# HfTi2TaSi8 (Pm): the pressure required for a prescribed volume per atom

The aim was to find the pressure that brings the volume per atom of HfTi2TaSi8 (Pm) to 14.529 Å³, within a tolerance of 0.040 Å³, on the basis of PBEsol calculations carried out in VASP. Runs can be carried out only at 0, 2, 4, 6 and 8 GPa, with no intermediate settings.

We began at 0 GPa, which yields 14.604 Å³. It is known that pressure lowers the volume per atom. As the value reached so far is too high, the search moves to the side this points to, where 4 GPa gives 14.225 Å³.

Since the target falls between the values at 0 GPa and 4 GPa, we chose 2 GPa, which lies in between, and obtained 14.407 Å³. The search ends without a setting inside the tolerance. The neighbouring settings 0 GPa and 2 GPa give results on either side of 14.529 Å³, and of these, 0 GPa is the closer, with 14.604 Å³. Linear interpolation between the two gives about 0.8 GPa for the target.